### Finding the pressure that gives Si7Ge3 (Imm2) a target density

At what pressure does the density of Si7Ge3 (Imm2) come to 3.620 g/cm³, within 0.010 g/cm³? To find out, we ran LDA calculations in CP2K 2026.2 at several settings. Runs are only possible at the following settings: 0, 2, 4 and 6 GPa.

The first run, at 0 GPa, gives 3.412 g/cm³. Our current value is too low. Physics points the way here: pressure raises the density. Following that, we moved to 4 GPa and obtained 3.553 g/cm³. The linear estimate from the last two runs is about 5.9 GPa. The closest setting we can use is 6 GPa, which yields 3.618 g/cm³. That is close enough to the target of 3.620 g/cm³, and no further runs are needed.